Screening films with (0001) faces for a target work function

The task is to find, among 13 films with (0001) faces, one whose work function is 4.365 eV within 0.050 eV. Calculations use r2SCAN in the unnamed code, one crystal at a time. For each candidate, the mean nearest-neighbour distance from earlier calculations is as follows.

```
candidate       crystal structure                     film  mean nearest-neighbour distance (Å)
InCu2Sn2(0001)                  –  13 Å, In at the surface                                2.626
Ag3Au2(0001)                 R-3m                   11.8 Å                                2.896
Ag(0001)                 P6_3/mmc                    7.1 Å                                2.889
Zr3C2(0001)                  R-3c                    5.4 Å                                2.030
HfNi3(0001)                  R-3m                   12.7 Å                                2.527
MoPb2(0001)                P6_222                    5.0 Å                                2.779
Mg3Sn(0001)              P6_3/mmc                    5.2 Å                                3.133
TaGe2(0001)                P6_222                    4.5 Å                                2.631
MgCuO3(0001)                  R-3                   18.2 Å                                1.909
Ru3Mo(0001)              P6_3/mmc                    8.6 Å                                2.543
ZrFe6Ge4(0001)               R-3m                   13.1 Å                                2.545
HfSn2(0001)                     –  13 Å, Sn at the surface                                2.956
WSiGe(0001)                P3_212                    6.7 Å                                2.525
```

Guide for films with (0001) faces, from earlier results: a larger mean nearest-neighbour distance mostly comes with a smaller work function.

Calculated first, Mg3Sn(0001) has a work function of 3.853 eV.

The result falls short, so the search moves to a smaller mean nearest-neighbour distance: HfSn2(0001) (2.956 Å) yields 4.027 eV.

A linear estimate gives a mean nearest-neighbour distance of about 2.612 Å. The closest remaining candidate is InCu2Sn2(0001), at 2.626 Å, with 4.051 eV.

Too low, so next is WSiGe(0001), with its smaller mean nearest-neighbour distance (2.525 Å). It comes out at 4.362 eV.

With this result the search is complete: this crystal meets 4.365 eV.